# Exercise: choosing from crystals of space group Imm2 by transverse speed of sound

The target was a transverse speed of sound of 3.301 km/s, with a tolerance of 0.090 km/s, and the candidates were 9 crystals of space group Imm2. Each run used PBE in the unnamed code and covered a single candidate. The table below listed the candidates with their mean atomic mass, which was known before the search began.

| candidate | mean atomic mass (u) |
|---|---|
| Si4Ge4SnC | 53 |
| PtSnSe2S2 | 89 |
| TiSnP2N6 | 31 |
| LuYAl2O6 | 41 |
| ZnHg2Te3 | 142 |
| YTiAl2O6 | 29 |
| ZnHg2TeS2 | 110 |
| Cs3Rb2Ca2As3 | 87 |
| Al3As2P | 44 |

For crystals of space group Imm2, earlier results indicated that a higher mean atomic mass mostly went with a lower transverse speed of sound. We used this to choose among the candidates.

A first run was made for LuYAl2O6, giving 3.792 km/s. The last value exceeded the target, so Al3As2P, with its higher mean atomic mass of 44 u, was calculated next, giving 3.624 km/s. Since the last result was too high, a candidate with a higher mean atomic mass was taken. For Si4Ge4SnC (53 u), 3.423 km/s was obtained. Being too high, the result led to the choice of Cs3Rb2Ca2As3, a crystal with a higher mean atomic mass of 87 u, which yielded 1.647 km/s. The search was closed after four runs. Based on what had been computed and on the rule that steered the choice of candidates, a mean atomic mass between 53 u and 87 u was expected for the wanted crystal. No untried candidate fell between those bounds. The result nearest to the goal was 3.423 km/s, obtained for Si4Ge4SnC.